Tuning the density of Zr6NiTe2 (P-62m) by biaxial strain in the (0001) plane

At which biaxial strain in the (0001) plane does the density of Zr6NiTe2 (P-62m) reach 7.009 g/cm³, within 0.010 g/cm³? We answer this with RPBE calculations in VASP. The calculations can be set up for the following settings and no others: 0, +1.2, +2.4 and +3.6 %.

A first run at 0 % returns 7.294 g/cm³. It is known that stretching a crystal usually lowers its density. The value so far is too high, so the next run uses +1.2 %, with a result of 7.195 g/cm³.

From the last two runs, a linear estimate gives roughly +3.5 %. The nearest setting is +3.6 %, with a result of 7.015 g/cm³. This meets the target of 7.009 g/cm³ within the tolerance, and the search stops.